At what share of Ga replaced by Al does the lattice parameter b of GaInSb2 (C222) come to 6.3801 Å, within a tolerance of 0.0020 Å? Calculations with PBEsol in CP2K are used to find out. Calculations for this entry are available only at 0, 33.3, 66.7 and 100 %.

The search begins at 66.7 %, where the result is 6.3679 Å. Since the result is too low and one run cannot indicate the direction, 0 % is tried next, with the result 6.3452 Å.

Since the step led away from the target, the next setting, 100 %, lies on the opposite side. It gives 6.3798 Å. This meets the target of 6.3801 Å within the tolerance, and the search is complete.